Target: a mean nearest-neighbour distance of 1.852 Å for SiC (P6_3mc), tolerance 0.002 Å. Variable: biaxial strain in the (0001) plane. Calculations: PBEsol in VASP. Runs are available only at the following settings: -2.4, -1.6, -0.8 and 0 %.

At 0 %, the first result is 1.886 Å. Value so far: too high. Known behaviour: stretching a crystal usually moves its atoms apart. Next setting: -1.6 %, result 1.863 Å. From a straight line through the two latest results, the target falls at roughly -2.37 %. The closest available setting is -2.4 %. It yields 1.853 Å. This satisfies the tolerance, so no further runs are needed. Total: three runs.